Selecting crystals with the rock-salt structure by effective hole mass

Among 9 crystals with the rock-salt structure, one with an effective hole mass of 1.120 mₑ within 0.030 mₑ is sought. AM05 calculations in Elk 10.4.9 treat one candidate at a time. The crystal structures were relaxed beforehand with PBEsol.

Earlier calculations provide the band gap for all candidates, as shown here.

\begin{tabular}{lr}
\hline
candidate & band gap (eV) \\
\hline
TlI & 1.89 \\
TlCl & 2.22 \\
NaCl & 5.18 \\
RbH & 2.84 \\
SrSe & 2.12 \\
CaSe & 1.92 \\
KH & 3.37 \\
MgSe & 1.82 \\
TlBr & 1.95 \\
\hline
\end{tabular}

Earlier results for crystals with the rock-salt structure show that those with a larger band gap mostly have a larger effective hole mass. This trend guides the choice of candidates, and it applies only to crystals with the rock-salt structure. Starting with SrSe, the calculated effective hole mass is 0.417 mₑ. Too low: the search moves to a larger band gap, choosing NaCl (5.18 eV). The result is 1.292 mₑ. Too high: the search moves to a smaller band gap, choosing KH (3.37 eV). The result is 1.114 mₑ. This crystal is the one that was looked for. No further candidates are checked.